The question addressed here is which of 9 crystals with the antifluorite structure has a minimum direct gap of 5.35 eV, within 0.10 eV. The minimum direct gap is calculated for one candidate at a time with PBEsol in the unnamed plane-wave code.

Previous calculations have established the volume per atom of each candidate, and these values are summarized in the table.

```
candidate  volume per atom (Å³)
K2O                      21.188
Ca2C                     19.910
Li2O                      8.004
Li2Te                    22.307
Mg2C                     13.295
Ca2Ge                    30.008
Be2C                      6.675
Li2S                     15.070
Li2Se                    17.511
```

Prior results for crystals with the antifluorite structure suggest that the minimum direct gap is mostly smaller where the volume per atom is larger, and the search makes use of this relation. The first calculation concerns Li2S and yields a minimum direct gap of 4.21 eV. This result is too low, so a crystal with a smaller volume per atom is taken next: Li2O, whose volume per atom is 8.004 Å³. It gives 5.34 eV. This crystal is therefore the one sought, and the search concludes.